The aim was to find the pressure at which the lattice parameter a of PtBi (NiAs type) reached 4.3162 Å, within 0.0030 Å. Calculations with PET-OMAD-S in UPET were used to answer this. Only the settings 0, 1.5, 3 and 4.5 GPa were available for the runs.

A first calculation was made at 0 GPa. The result was 4.3575 Å. The current value was too high, and pressure usually shortens the lattice parameters. Accordingly, 3 GPa was chosen as the next setting. Its run gave 4.3163 Å. The tolerance was met at this point, and the search ended.